A crystal with a density of 9.30 g/cm³, within a tolerance of 0.20 g/cm³, is sought among 11 crystals with the fluorite structure that contain oxygen. Calculations are performed one crystal at a time, with MACE-MPA-0 in MACE. The table below lists the candidates together with their mean atomic mass, which is available beforehand.

```
candidate,mean atomic mass (u)
TiO2,26.62
CaO2,24.03
VO2,27.65
HfO2,70.16
SiO2,20.03
RuO2,44.36
CeO2,57.37
NbO2,41.63
CO2,14.67
ZrO2,41.07
BaO2,56.44
```

In earlier results for crystals with the fluorite structure that contain oxygen, the mean atomic mass and the density mostly rise together: a higher mean atomic mass goes with a higher density. This trend is used in selecting the next candidate.

A first calculation for ZrO2 gave a density of 5.96 g/cm³.

As the last result is too low, HfO2, with a higher mean atomic mass (70.16 u), was calculated next and gave 10.71 g/cm³.

A linear estimate from the last two points places the target near a mean atomic mass of 61.52 u. The closest remaining candidate is CeO2, at 57.37 u, which yielded 7.02 g/cm³.

The search was ended without a match. On the basis of the results so far and the rule that guided the search, the wanted crystal is expected to have a mean atomic mass between 57.37 u and 70.16 u, but none of the untried candidates falls in that range. The closest result was obtained for HfO2, at 10.71 g/cm³.